## Finding the biaxial strain in the (0001) plane that gives YOF (R-3m) a target band gap

For YOF (R-3m), we look for the biaxial strain in the (0001) plane at which the band gap comes to 5.06 eV within 0.01 eV. All runs use PBEsol and are done in GPAW. Runs can be done at -2.4, -1.2, 0, +1.2 and +2.4 %, but not at any setting in between or beyond.

Our starting point is 0 %, which gives 4.98 eV. The value is below the target, but one run alone cannot tell us which way to move. A second run at -2.4 % gives 5.15 eV. Drawing a straight line through the last two points puts the target near -1.1 %, so we run at -1.2 %, the closest setting available, and get 5.06 eV. This result is close enough, so no further runs are needed.